Using VASP with PBEsol, we search for the biaxial strain in the (11-20) plane at which the band gap of GeTe (R3m) equals 0.24 eV, allowing 0.01 eV. Runs can be performed at -1.5, -1, -0.5 and 0 %, but not at any intermediate setting.

A first run at 0 % gives 0.40 eV.

A value that is too high at an end setting leaves only one direction open. Moving that way, we try -1 % next and find 0.24 eV. The result falls within the tolerance, and no further runs are needed.